Task: find the biaxial strain in the (010) plane at which MoSiGe (Cmcm) has an in-plane stress of 3.50 GPa, give or take 0.80 GPa. Each run uses PBE in GPAW 26.7.0. Bear in mind that the runs are limited to -2, -1, +1 and +2 %.

We start at -1 %. The result is -4.32 GPa.

So far the value is too low. Since more stretching needs more tensile stress, the search moves to +1 %. The result is 3.99 GPa.

The target is met, so the search finishes.

For a more precise answer, interpolate between the runs. Exactly 3.50 GPa corresponds to about +0.88 %.